The aim is a density of 6.04 g/cm³ for NiS (NiAs type), within 0.01 g/cm³, and the setting to vary is the biaxial strain in the (0001) plane. Each run is a PBEsol calculation in VASP. Keep in mind that the only settings I am able to compute are -2.25, -1.5, -0.75 and 0 %.

At 0 % I obtain 5.91 g/cm³. Since the value is too low and stretching a crystal usually lowers its density, I shift to −1.5 %. The result there is 6.00 g/cm³. From a straight line through the two latest points I estimate about −2.17 %. So I run at −2.25 %, the nearest setting available, and find 6.04 g/cm³. This is close enough to the target of 6.04 g/cm³, and the search ends after three runs.